Runs with PET-MAD-S 1.6 in UPET were made to find the biaxial strain in the (001) plane at which InPd5As (P4/mmm) had a volume per atom of 15.919 Å³, within 0.040 Å³. The workflow allowed runs at -3, -1.5, 0, +1.5 and +3 % and at no other settings.

A first calculation was made at +3 %. The result was 16.553 Å³. The current value was too high, and stretching a crystal usually gives it more volume. Accordingly, +1.5 % was chosen as the next setting. Its run gave 16.347 Å³.

Following a straight line through the last two points, the target was expected at about -1.6 %. The next run, at -1.5 %, gave 15.901 Å³. This was within the tolerance of the target, and the search ended after three runs.